The objective is to find, among 12 crystals that contain niobium, a crystal whose formation energy is -2.947 eV/atom within 0.100 eV/atom. Each candidate is calculated separately with PBEsol in ABINIT.

The table below lists the mean nearest-neighbour distance of each candidate, as known from earlier calculations.

```
candidate,mean nearest-neighbour distance (Å)
LiNbO3 (R-3),1.937
NbAlMoC (P-6m2),2.295
NbInO4 (P-4m2),2.018
Ta3NbC4 (Cmmm),2.216
NbAg (CsCl type),2.827
TaNb3P4 (C2),2.515
TaNb3N4 (P-6m2),2.191
NbAlO4 (P2/c),1.892
NbV (CsCl type),2.710
Ba2ScNbS6 (Fm-3m),2.626
TaNbMoP3 (P-6),2.482
NaNbO3 (cubic perovskite),2.135
```

Previous results for crystals that contain niobium suggest that a larger mean nearest-neighbour distance is mostly accompanied by a higher formation energy. The next candidate is chosen on this basis.

Starting with TaNb3N4, the calculation yields a formation energy of -1.344 eV/atom. Since the result exceeds the target, the next candidate should have a smaller mean nearest-neighbour distance. This is NbAlO4 (1.892 Å), which gives -2.895 eV/atom. This is the crystal that was sought, and the search ends.